The aim was a band gap of 0.92 eV for GaInP2 (P-4m2), to within 0.01 eV, by adjusting the biaxial strain in the (001) plane. The calculations used PBE in GPAW 26.7.0. The crystal structures had been relaxed with PBEsol before these calculations. The available settings are limited to 0, +0.8, +1.6 and +2.4 %, so the answer has to be taken from among these.

At 0 %, the calculation gives 1.04 eV.

With the first run at the end of the available range giving a value that is too high, all remaining settings lie on one side of it. Of these, +1.6 % is tried next and gives 0.97 eV.

Linearly, the target would be reached at about +2.74 %. The nearest setting available is +2.4 %, and it yields 0.92 eV.

The result is within the tolerance, which ends the search after three runs.